### Adjusting pressure to reach a set Poisson's ratio for MgSiO3 (R-3)

The aim is to find the pressure at which the Poisson's ratio of MgSiO3 (R-3) comes to 0.2539, within 0.0010, using PET-OMAD-S calculations in UPET. Calculations can be carried out only at the following settings: 0, 3, 6, 9 and 12 GPa.

Starting at 0 GPa, the result is 0.2382. With the first run at the end of the available range and its result too low, all remaining candidates lie on one side. 6 GPa is tried next and gives 0.2503. The last two runs, joined by a straight line, put the target near 7.8 GPa. 9 GPa is the closest available setting and gives 0.2560. No setting meets the tolerance. The target of 0.2539 lies between the results for 6 GPa and 9 GPa, which are neighbouring settings, but neither result is close enough. The closest is 9 GPa, with 0.2560. A straight line between the two results reaches the target at about 7.9 GPa.

Below, each run described above appears in the sequence in which it was performed.

| pressure (GPa) | Poisson's ratio |
|---|---|
| 0 | 0.2382 |
| 6 | 0.2503 |
| 9 | 0.2560 |